# On the pressure required for a given band gap of Na2Li2SeO (R3m)

The aim is to find the pressure at which the band gap of Na2Li2SeO (R3m) equals 1.600 eV, within a tolerance of 0.030 eV. The calculations use PBEsol in VASP 6.6.1. The set of settings at which calculations were possible is limited to 0, 3, 6 and 12 GPa.

The search begins at 3 GPa, where the value obtained is 1.766 eV.

As the value is too high and the direction of change is not yet known, a further calculation is performed at 0 GPa. It gives 1.620 eV.

Since this agrees with the target of 1.600 eV to within the tolerance, the search concludes after two runs.